Search over share of In replaced by Al for InP (zinc blende), target density 3.7 g/cm³ within 0.1 g/cm³, using PBEsol in Quantum ESPRESSO 7.5. Only 0, 25, 50, 75 and 100 % are available as settings.

At 75 % the result is 3.1 g/cm³.
The result is too low. To find the direction, a run at 50 % follows: 3.7 g/cm³.
That meets the target of 3.7 g/cm³ within tolerance after two runs. Search complete.